Screening maximum zone-centre phonon frequencies without LO shift of crystals that contain carbon

Which of 12 crystals that contain carbon has a maximum zone-centre phonon frequency without LO shift of 3369.21 cm⁻¹, within 100.00 cm⁻¹? Candidates are calculated one at a time with rVV10 in the unnamed code.

Known mean nearest-neighbour distances of the candidates, taken from earlier calculations:

| candidate | structure | mean nearest-neighbour distance (Å) |
|---|---|---|
| Cu2C2SN2O | Pm | 1.4206 |
| H10C14SNO | P2_1/c | 1.1820 |
| HSeC2 | C2/c | 1.3737 |
| H3CF | P2_1/c | 1.1621 |
| H3SeC4 | P2_1/c | 1.2253 |
| Ti2CS2 | I4/mmm | 2.2529 |
| Ti2CCl2 | P-3m1 | 2.3123 |
| H4CN2O | P-42_1m | 1.0860 |
| H2C6S2I2O | P-1 | 1.4388 |
| B2TeC | R3m | 1.8037 |
| C5F4 | P2_1/c | 1.3583 |
| H2C7S6 | P-1 | 1.4485 |

Within crystals that contain carbon, earlier results mostly pair a larger mean nearest-neighbour distance with a lower maximum zone-centre phonon frequency without LO shift. The selection follows this.

C5F4 is calculated first and gives 1627.83 cm⁻¹. With the value too low, H4CN2O comes next for its smaller mean nearest-neighbour distance of 1.0860 Å, and it gives 3472.27 cm⁻¹. A linear estimate from the last two results places the target near a mean nearest-neighbour distance of 1.1012 Å. The closest remaining candidate is H3CF (1.1621 Å), which gives 3089.75 cm⁻¹. The search ends here with no match after three runs. Going by the results so far and the rule that guided the search, the wanted crystal should have a mean nearest-neighbour distance between 1.0860 Å and 1.1621 Å, but none of the untried candidates falls in that range. The closest result was for H4CN2O, at 3472.27 cm⁻¹.